Screening crystals of space group P4mm that contain oxygen for a set density

Using PET-MAD-S 1.6 in UPET, we calculate the density of 9 crystals of space group P4mm that contain oxygen, one at a time, until we find one at 5.99 g/cm³ within 0.07 g/cm³.

The mean atomic mass of the candidates is already available and is listed here.

| candidate | mean atomic mass (u) |
|---|---|
| TiGeO3 | 33.7 |
| BaTiO3 | 46.6 |
| CaZr3Pb2O9 | 58.1 |
| RbNbO3 | 45.3 |
| MgCd2SnO4 | 54.0 |
| SrTiO3 | 36.7 |
| BaSrTi2O6 | 41.7 |
| Ta3SbO10 | 58.9 |
| KSnO3 | 41.2 |

Among crystals of space group P4mm that contain oxygen, a higher mean atomic mass usually goes with a higher density, according to earlier results. This helps us decide which candidate to try next.

The search opens with SrTiO3, whose calculated density is 5.10 g/cm³. Too low. The next candidate should have a higher mean atomic mass, so we pick BaTiO3, with 46.6 u, and get 5.98 g/cm³. This crystal matches the target of 5.99 g/cm³, so the search ends after two runs.